The search for a specified formation energy among crystals that contain hafnium

Which of 10 crystals that contain hafnium has a formation energy of -2.78 eV/atom, to within 0.08 eV/atom? To answer this, the formation energy is calculated for one candidate at a time, with PBE in CP2K. The candidates, with their known mean atomic mass, are listed in the following table.

```
candidate	structure	mean atomic mass (u)
HfTi2Pb3O9	P4mm	69
HfNbS4	P-4m2	67
HfTaC2	R3m	96
HfNbCN	R3m	74
Hf2NiPtSi2	P2_1/m	111
HfGe2SnO8	Cm	48
Sc2HfGeO7	Cmc2_1	41
Hf3AlC	Cmcm	115
HfTi3Si2Ge2	Fmmm	65
HfTi2Ta2N5	R3m	71
```

Earlier results for crystals that contain hafnium show that those with a higher mean atomic mass mostly have a higher formation energy. This guides the choice of the next candidate. Starting with HfTi3Si2Ge2, we obtain a formation energy of -0.47 eV/atom. Since the value exceeds the target, the next candidate should have a lower mean atomic mass. This is Sc2HfGeO7, at 41 u, which yields -2.82 eV/atom. This crystal is therefore the one we were looking for, and no further candidates need checking.